## Finding the biaxial strain in the (001) plane that gives Ta2VSi6 (C222) a chosen mean nearest-neighbour distance

This section looks for the biaxial strain in the (001) plane at which Ta2VSi6 (C222) has a mean nearest-neighbour distance of 2.5636 Å. A deviation of 0.0020 Å is allowed. The calculations use SevenNet-l3i5 in SevenNet. Runs are possible only at the following settings: -3, -1.5, 0, +1.5 and +3 %.

The first calculation is at 0 %. The result is 2.5356 Å.

The first result is too low. It is not yet clear which way to go. To find out, a run at +1.5 % follows. It gives 2.5250 Å.

Following a straight line through the last two points, the target lies near -4.0 %. The next run is therefore at -3 %. It gives 2.5622 Å.

The result matches 2.5636 Å within the tolerance. So the search stops after three runs.